# Finding the biaxial strain in the (001) plane at which Ba2Ti2Fe2As4O (I4/mmm) reaches a target density

We look for the biaxial strain in the (001) plane at which Ba2Ti2Fe2As4O (I4/mmm) has a density of 5.818 g/cm³. A difference of 0.007 g/cm³ is allowed. The runs use CHGNet 0.3.0 in the chgnet package. The available settings are 0, +1.2, +2.4 and +3.6 %. Runs at any other setting are not possible.

We begin with 0 % and obtain 5.911 g/cm³. From physics we know that stretching a crystal usually lowers its density. The current value is too high, so we move to +1.2 %. The result is 5.867 g/cm³. The linear estimate from the last two runs is about +2.5 %. The closest setting we can use is +2.4 %. There the result is 5.820 g/cm³. The value matches 5.818 g/cm³ within the tolerance, and no further run is needed.